I want to know at which strain along [001] under uniaxial stress the uniaxial stress of Al3Co2Ag2 (Cm) comes to 2.1 GPa, within 0.2 GPa. To find out, I run PBE calculations in VASP 6.6.1. For this question, I am limited to -2, -1, +1 and +2 %.

The first run, at -2 %, gives -2.5 GPa. My result is too low at this point. Since more stretching needs more tensile stress, the next setting should be +1 %. It gives 1.1 GPa. From the last two runs, a straight line suggests about +1.8 %. I take +2 %, the nearest available setting, which gives 2.0 GPa. This result lies within the tolerance of the target value, so no further run is needed.